Selecting from cadmium-doped crystals that contain lithium by change in volume per atom

The workflow calculates the change in volume per atom of 12 cadmium-doped crystals that contain lithium, one at a time. It stops when a result lies within 0.200 % of −1.248 %. The calculations use PBEsol in GPAW.

Earlier calculations give the distance to the site's neighbours for every candidate. They are listed below.

| candidate | crystal structure | defect | mean distance to neighbours (Å) |
|---|---|---|---|
| Li11Mg | P-6m2 | Cd-doped, cell of 48 atoms | 3.02 |
| Li8AlGa3Rh4 | P-43m | Cd-doped, cell of 32 atoms | 2.68 |
| LiAlH4 | P-43m | Cd-doped, cell of 48 atoms | 1.80 |
| Li2Si | R-3m | Cd-doped, cell of 24 atoms | 2.89 |
| LiGaTe2 | I-42d | Cd-doped, cell of 40 atoms | 2.78 |
| Li | hcp | Cd-doped, cell of 48 atoms | 2.97 |
| LiGaSe2 | P-4m2 | Cd-doped, cell of 32 atoms | 2.62 |
| LiYCu4 | F-43m | Cd-doped, cell of 24 atoms | 2.60 |
| LiTlNi2 | P6_3/mmc | Cd-doped, cell of 24 atoms | 2.55 |
| Li3Al2 | R-3m | Cd-doped, +1% biaxial strain in the (0001) plane, cell of 35 atoms | 2.96 |
| Li2GaAu | F-43m | Cd-doped, cell of 32 atoms | 2.73 |
| LiCl | R-3m | Cd-doped, +1% biaxial strain in the (111) plane, cell of 32 atoms | 2.77 |

The choice of candidates is guided by earlier results for cadmium-doped crystals that contain lithium. In these, the change in volume per atom is mostly smaller when the distance to the site's neighbours is larger.

Candidate one is Cd-doped LiAlH4. It yields 1.155 %. The target is lower than this result. The next choice is Cd-doped LiTlNi2, whose distance to the site's neighbours is larger, at 2.55 Å. It gives 2.330 %. Cd-doped LiTlNi2 breaks the expected tendency. Its result is further from the target than before. The distance to the site's neighbours is therefore not the only factor. Since the value is too high, the next crystal needs a larger distance to the site's neighbours. Cd-doped Li has a distance to the site's neighbours of 2.97 Å. Its calculated value is −1.324 %. This is the crystal the search was looking for. It was found after three runs.